Matching a target surface energy within a set of films that contain molybdenum

Which of 12 films that contain molybdenum has a surface energy of 3.834 J/m², within 0.050 J/m²? The surface energy is calculated with PBE in Quantum ESPRESSO 7.5 for one candidate at a time. The mean nearest-neighbour distance of each candidate is known from earlier calculations:

| candidate | crystal structure | film | mean nearest-neighbour distance (Å) |
|---|---|---|---|
| TiMo5(100) | P2/m | 5.5 Å | 2.53 |
| Mo2C(001) | Pbcn | 5.2 Å | 2.04 |
| VNi4Mo(100) | C2/m | 8.4 Å | 2.50 |
| MoN(11-20) | WC type | 7.2 Å | 2.12 |
| WMo3(110) | P4/mmm | 6.7 Å | 2.67 |
| CaMoO4(001) | I4_1/a | 8.7 Å | 1.89 |
| W2Mo(100) | C2/m | 4.8 Å | 2.69 |
| NiMo(110) | P4/nmm | 11.1 Å | 2.51 |
| TaMo2(110) | Fmmm | 6.6 Å | 2.63 |
| NbMo(100) | Cmmm | 6.5 Å | 2.65 |
| HfMoSi(001) | Pnma | 16.4 Å | 2.59 |
| NbW2Mo2(010) | Cm | 4.5 Å | 2.58 |

Earlier results for films that contain molybdenum show that those with a larger mean nearest-neighbour distance mostly have a higher surface energy. This guides the choice of candidates. The first candidate is NiMo(110), with a surface energy of 2.197 J/m². That is too low. Next comes a crystal with a larger mean nearest-neighbour distance: W2Mo(100), at 2.69 Å. It gives 3.814 J/m². This crystal is the one sought. Search complete.